# Locating the biaxial strain in the (0001) plane that yields a desired density for MgZnO2 (R3m)

The aim is a density of 4.11 g/cm³ (tolerance 0.01 g/cm³) for MgZnO2 (R3m), to be reached by varying the biaxial strain in the (0001) plane. Calculations use rigid-ion Morse in LAMMPS. Runs can be carried out only at 0, +1, +2 and +3 %, with no intermediate settings.

At 0 %, the initial calculation yields 4.25 g/cm³. The value obtained so far is too high. It is known that stretching a crystal usually lowers its density, so the search moves to +1 % and obtains 4.20 g/cm³.

From a straight line through the last two runs, the target lies near +2.8 %. Running at the nearest setting, +3 %, yields 4.11 g/cm³. This lies within the tolerance, and the search ends after three runs.